### A search of point defects in crystals that contain zirconium for a target substitution energy

The task is to find, among 9 point defects in crystals that contain zirconium, a crystal whose substitution energy is 3.26 eV, allowing a deviation of 0.10 eV. We calculate the candidates one after another with PBEsol in VASP.

Before we begin, it is helpful to see the change in volume per atom of each candidate. The values in the table come from earlier calculations.

```
candidate  crystal structure                      defect  change in volume (%)
ZrHg3             Cu3Au type  Zn-doped, cell of 32 atoms                -0.178
Sc9ZrIn2              P4/mmm  Hf-doped, cell of 24 atoms                -0.405
Zr2Rh                 I4/mcm  Pd-doped, cell of 24 atoms                 0.162
ZrTaB4                P6/mmm  Hf-doped, cell of 24 atoms                -0.424
ZrN                rock salt   S-doped, cell of 32 atoms                 2.986
Zr3CN2                I4/mmm   O-doped, cell of 30 atoms                 0.094
BaZrO3      cubic perovskite  Rb-doped, cell of 40 atoms                 0.114
ZrGe3O8                 Immm  Bi-doped, cell of 24 atoms                 6.628
ZrNiP2                P4/nmm   S-doped, cell of 32 atoms                 0.250
```

Among point defects in crystals that contain zirconium, a larger change in volume per atom has mostly gone together with a higher substitution energy in earlier results. This helps us decide which candidate to try next. The first candidate is S-doped ZrN, with a calculated substitution energy of 2.38 eV. The result lies below the target. We therefore turn to Bi-doped ZrGe3O8, which has a larger change in volume per atom of 6.628 %, and obtain 3.30 eV. With this result we have found the crystal we were looking for, and no further candidates need to be examined.